For SnSiO4 (Cmmm), the biaxial strain in the (001) plane is to be found at which the band gap equals 3.57 eV within 0.02 eV. To this end, a series of calculations is performed in GPAW 26.7.0 with HSE06@PBE. The crystal structures used in these calculations had previously been relaxed with PBEsol. Runs were possible at 0, +1, +2 and +3 % only, and the discussion below is confined to these settings.

At 0 %, the initial calculation yields a value of 4.04 eV. With the initial run placed at the end of the range and its result lying above the target, every remaining candidate setting lies on a single side. Of these, +2 % is taken next, and it gives 3.70 eV. From the last two runs, a linear estimate gives about +2.8 %. Of the available settings, +3 % lies closest, and it yields 3.56 eV. The result agrees with the target of 3.57 eV to within the tolerance, so no further runs are required.